### Finding the biaxial strain in the (10-10) plane that gives ZrSiC2 (P6_3mc) a chosen density

The aim here is to find the biaxial strain in the (10-10) plane at which the density of ZrSiC2 (P6_3mc) reaches 4.480 g/cm³, to within 0.008 g/cm³. This was done with calculations using PET-OMat-S in UPET 0.3.1. Only a fixed set of settings was available for the calculations, namely -3, -2, -1 and 0 %, so the answer has to be one of these.

I started at -1 %, which gives 4.431 g/cm³.

It is known that stretching a crystal usually lowers its density. As the result up to this point was too low, this pointed towards -2 %, which gave 4.481 g/cm³.

This is close enough to 4.480 g/cm³ to meet the tolerance, and so the search ended.